### BaCu2O2 (I4_1/amd): locating the biaxial strain in the (001) plane that yields a chosen volume per atom

This entry records a search for the biaxial strain in the (001) plane at which BaCu2O2 (I4_1/amd) has a volume per atom of 17.086 Å³, to within 0.040 Å³. All runs use optB88-vdW in SIESTA. No settings other than 0, +1, +2 and +3 % could be computed in this series.

At 0 %, the result was 16.817 Å³. Given that stretching a crystal usually gives it more volume, a value that is too low indicates on which side the next setting should lie. Accordingly, +2 % was chosen and gave 17.215 Å³.

The last two results, joined by a straight line, indicate roughly +1.4 %. At +1 %, the closest setting, the result was 17.016 Å³. The target of 17.086 Å³ is bracketed by the results for +1 % and +2 %, which are neighbours among the available settings. Both miss the tolerance, so no setting is accepted. The result for +1 % is the closest, at 17.016 Å³. By linear interpolation the target would be reached at about +1.4 %.